Screening crystals of space group Fm-3m for a target band gap

Which of the 10 crystals of space group Fm-3m has a band gap of 3.238 eV, to within 0.100 eV? The band gap is calculated for one candidate at a time with r2SCAN0 in VASP 6.6.1. These calculations start from structures that had already been relaxed with r2SCAN.

The candidates, with their known values of mean atomic mass, are as follows.

| candidate | mean atomic mass (u) |
|---|---|
| Rb2ZrCl6 | 52.76 |
| TaFePb2O6 | 74.72 |
| Rb2TeCl6 | 56.80 |
| Rb2SnI6 | 116.78 |
| ZrTiPb2O6 | 64.95 |
| Rb2SnF6 | 44.85 |
| Rb2TiCl6 | 47.94 |
| Rb2TeBr6 | 86.44 |
| Rb2SnCl6 | 55.82 |
| Rb2TeI6 | 117.77 |

The choice of candidate is guided by earlier results for crystals of space group Fm-3m: in these, the mean atomic mass and band gap mostly move in opposite directions, so a higher mean atomic mass points to a smaller band gap.

For the first candidate, TaFePb2O6, the result is 4.234 eV. Too high. The next choice is Rb2TeBr6, whose mean atomic mass of 86.44 u is higher, and it yields 3.447 eV. The result lies above the target. We therefore move to a higher mean atomic mass and try Rb2SnI6 (116.78 u), which gives 1.679 eV. The search ends here without a match. On the basis of the results so far and the rule guiding the search, the wanted crystal should have a mean atomic mass between 86.44 u and 116.78 u, but none of the candidates not yet calculated falls in that range. The closest result was that of Rb2TeBr6, at 3.447 eV.